We are looking for a crystal with a band gap of 1.0 eV, within 0.2 eV, among 9 crystals of space group I-4m2. The band gap of each candidate is calculated with HSE06@PBE in GPAW, one by one. Before these calculations, the structures had been relaxed with PBEsol. Here is the known mean atomic mass for each candidate:

| candidate | mean atomic mass (u) |
|---|---|
| Al2GaAs2P | 50.8 |
| YTaO4 | 55.6 |
| Mg3ZnCd4Te8 | 100.5 |
| NbSi2BiO8 | 40.5 |
| Al3Sb2P | 59.2 |
| YTaGe2O8 | 45.3 |
| CsAlF4 | 39.3 |
| LaTaSiGeO8 | 45.7 |
| Cd2HgSe2S | 102.6 |

Earlier results for crystals of space group I-4m2 offer a useful guide: those with a higher mean atomic mass mostly have a smaller band gap. We start with LaTaSiGeO8, which comes out at 5.0 eV. The result is above the target, so we turn to a crystal with a higher mean atomic mass, namely Mg3ZnCd4Te8 (100.5 u), which gives 2.0 eV. The value lies above the target. A crystal with a higher mean atomic mass should help, so Cd2HgSe2S (102.6 u) is next, giving 0.9 eV. This is the crystal we were looking for.